Using PBEsol in Quantum ESPRESSO, I searched for the pressure that gives CoNiRuSi6 (I4mm) a change in volume per atom of -0.8 %, within 0.1 %. Only the settings 1.5, 3, 4.5 and 6 GPa can be calculated here.

The run at 3 GPa comes first and gives -1.6 %. This is below the target, and one run does not show which way to move. A second run at 6 GPa gives -3.1 %. A linear estimate from the last two runs puts the target near 1.4 GPa, so I run at 1.5 GPa, the closest available setting. It gives -0.8 %. That is close enough to -0.8 %: 1.5 GPa gives -0.8 %. I needed three runs.